# Finding the biaxial strain in the (0001) plane that gives Al2FeF9 (P-3m1) a chosen mean nearest-neighbour distance

The question is which biaxial strain in the (0001) plane gives Al2FeF9 (P-3m1) a mean nearest-neighbour distance of 1.8464 Å, with a tolerance of 0.0010 Å. Runs with PBE in GPAW 26.7.0 settle it. Our calculations admit no settings other than -2, -1, 0, +1 and +2 %.

The first run, at −2 %, gives 1.8304 Å. The value so far is too low. Since stretching a crystal usually moves its atoms apart, the next run moves to 0 %, which gives 1.8410 Å. A straight line through the two latest runs meets the target near +1.0 %. The closest setting on offer is +1 %. It returns 1.8465 Å. The value falls within the tolerance, which concludes the search.